Objective: a mean nearest-neighbour distance of 2.4717 Å ± 0.0003 Å for CoCu (WC type), reached by adjusting the thickness of a film with (11-20) faces. Method: EAM, run in LAMMPS 22 Jul 2025. Only 3.7, 5, 6.2 and 7.5 Å are available as settings for the runs.

A first run at 3.7 Å gives a value of 2.4604 Å.

Setting 6.2 Å was chosen next. The first run, at the end of the available range, had given a value below the target, which leaves only settings on one side. The run with 6.2 Å gives 2.4710 Å.

Correct direction, insufficient step. Continuing to 7.5 Å gives 2.4717 Å.

The search ends here, since the result is close enough to the target. Total: three runs.